Among 14 silver-doped crystals that contain oxygen, one with a change in volume per atom of 0.811 % is sought. The tolerance is 0.200 %. Calculations use PBEsol in Quantum ESPRESSO 7.5 and cover one candidate per run. The following table gives the distance to the site's neighbours of the candidates. These values come from earlier calculations.

```
candidate  crystal structure                                                              defect  mean distance to neighbours (Å)
ZnCdO2                  P3m1                                          Ag-doped, cell of 36 atoms                           2.1894
Na2Ta4O11               R-3c                                          Ag-doped, cell of 34 atoms                           2.6268
Mg3ZnO4                Pm-3m                                          Ag-doped, cell of 32 atoms                           2.2528
GeO2                    Pbcn                                          Ag-doped, cell of 24 atoms                           2.0378
MgZn2O3                P-3m1  Ag-doped, +3% biaxial strain in the (0001) plane, cell of 24 atoms                           2.2779
MgZnO2                Pmn2_1   Ag-doped, +1% biaxial strain in the (001) plane, cell of 32 atoms                           2.2035
TiMnO3                   R3c                                          Ag-doped, cell of 40 atoms                           2.3806
MgNi4O8                 R-3m                                          Ag-doped, cell of 26 atoms                           2.1368
SrTiO3      cubic perovskite                                          Ag-doped, cell of 40 atoms                           2.7933
Si3SnO8                 Pmmm                                          Ag-doped, cell of 36 atoms                           2.0094
SiGeO4                P2_1/c                                          Ag-doped, cell of 36 atoms                           2.0078
MgCr2O4             I4_1/amd                                          Ag-doped, cell of 28 atoms                           2.1329
BaLaCuBO5               P4bm                                          Ag-doped, cell of 36 atoms                           2.0950
MnCuO2                   P-1                                          Ag-doped, cell of 32 atoms                           2.0310
```

Among silver-doped crystals that contain oxygen, a larger distance to the site's neighbours mostly goes with a smaller change in volume per atom. Earlier results show this. The search uses it as a guide.

1. Ag-doped MgZn2O3 is calculated first. It gives 1.310 %.
2. Too high. The next pick is Ag-doped TiMnO3, whose distance to the site's neighbours is larger, at 2.3806 Å. It gives 0.781 %.

The condition is fulfilled by this crystal. No further candidates are examined.